Setting the density of CdSe (wurtzite) through control of share of Se replaced by S

At which share of Se replaced by S the density of CdSe (wurtzite) reaches 5.09 g/cm³, within 0.04 g/cm³, is determined below by a series of PBEsol calculations in VASP 6.6.1. The available runs are restricted to the settings 0, 25, 50, 75 and 100 %.

A first calculation at 0 % gives 5.62 g/cm³.

Because the initial run was made at the extreme setting and its value was too high, the search could continue in one direction only. At 25 % the value is 5.45 g/cm³.

From the last two runs, a linear estimate puts the target at approximately 78 %. The next run is therefore at 75 %, the nearest setting available, and gives 5.06 g/cm³.

This meets the target within the tolerance, and the search is concluded.